Finding a target electron affinity among films with (11-20) faces

We are looking among 13 films with (11-20) faces for one with an electron affinity of 3.05 eV, give or take 0.10 eV. Candidates are calculated one by one with PBE0@PBE in GPAW 26.7.0. The crystal structures had been relaxed beforehand with PBEsol.

From earlier calculations, the candidates have the following values of band gap:

```
candidate,crystal structure,film,band gap (eV)
Ca2BrCl3(11-20),P-6m2,7.1 Å,6.182
LiGaS2(11-20),P3m1,15.2 Å,3.210
BaCaF4(11-20),R-3m,8.3 Å,8.204
CaLiAlF6(11-20),P312,5.0 Å,9.129
AlBAs2(11-20),R3m,5.5 Å,1.598
Ga2AsP(11-20),P3m1,3.9 Å,3.299
NaNbO3(11-20),R3c,5.5 Å,5.876
GaIn2P3(11-20),P3m1,8.1 Å,2.635
Ba2HF3(11-20),R3m,4.4 Å,5.029
K4ZnAs2(11-20),R-3m,5.7 Å,1.734
GaAlN2(11-20),R3m,7.8 Å,3.906
AlGaSbP(11-20),R3m,8.2 Å,2.072
Li2Ga2TeS3(11-20),–,"8 Å, Te at the surface",3.395
```

For films with (11-20) faces, earlier results point to a trend: as the band gap goes up, the electron affinity mostly goes down. So a larger band gap suggests a smaller electron affinity, and we pick accordingly.

1. For the first candidate, Ba2HF3(11-20), the electron affinity is 0.44 eV.
2. The result is below target, so a smaller band gap is called for. AlBAs2(11-20) has 1.598 eV and comes out at 3.41 eV.
3. The straight line through the two most recent results hits the target at about 2.014 eV in band gap. Nearest remaining is AlGaSbP(11-20), at 2.072 eV, giving 3.58 eV.
4. AlGaSbP(11-20) moved us further from the target, contrary to the rule of thumb. So band gap alone does not decide it, and we continue. Since the value is too high, we try Ga2AsP(11-20), which has a larger band gap of 3.299 eV. Result: 3.14 eV.

That matches the target of 3.05 eV, and the search ends with this crystal.